At what pressure does AlGa3As2P2 (Cm) arrive at a lattice parameter a of 12.900 Å, give or take 0.007 Å? The search below answers this with r2SCAN calculations in VASP 6.6.1. Runs are available at 0, 1, 2 and 3 GPa and at no other settings.

Starting at 1 GPa, the calculation returns 12.995 Å.

So far the result is too high. Physics offers a guide here: pressure usually shortens the lattice parameters. Following that hint, the next run uses 3 GPa and yields 12.900 Å.

This is within the tolerance of the target value, so no further runs are needed.